The strain along [001] under uniaxial stress at which HfMoP2 (Imm2) reaches a chosen volume per atom

The volume per atom of HfMoP2 (Imm2) depends on the strain along [001] under uniaxial stress, and the task is to find the setting at which it equals 15.69 Å³ within 0.01 Å³. All calculations use PBEsol in SIESTA. For this question, the available settings are -2.4, -1.6, -0.8 and 0 %. Runs at any setting in between cannot be made.

Starting at 0 %, the calculation returns 15.75 Å³. So far the value is too high. Since stretching a crystal usually gives it more volume, the next setting should lie on the side that corrects this, and −0.8 % was chosen. It gave 15.69 Å³. With this result the target of 15.69 Å³ is met within the tolerance, and the search ends.